For CdS (zinc blende), we look for the strain along [001] under uniaxial stress at which the uniaxial stress equals 0.3 GPa within a tolerance of 0.1 GPa. The answer is found by running PET-OMat-S calculations in UPET at several settings. Calculations in this data set can be run only at -2, -1, +1 and +2 %, and no intermediate settings are available.

A first calculation at -2 % returns -0.5 GPa. The result up to here was too low. Given that more stretching needs more tensile stress, the appropriate next setting was +1 %, and it gave 0.3 GPa. This is within the tolerance of the target, so the search ended here after two runs.